**Determination of the pressure that yields a prescribed mean nearest-neighbour distance in YScAlN3 (P2/c)**

The aim is a mean nearest-neighbour distance of 2.1122 Å for YScAlN3 (P2/c), with a tolerance of 0.0020 Å. The required pressure is located by a series of PET-MAD-S 1.6+D3(BJ) calculations in UPET 0.3.1. The settings considered here are restricted to 0, 5, 10 and 15 GPa.

A first calculation at 10 GPa gives 2.1268 Å. It is known that pressure usually brings the atoms closer together. With the current value too high, the calculation was therefore repeated at 15 GPa, which yielded 2.1123 Å. The target is thus reached within the tolerance, and the search was completed after two runs.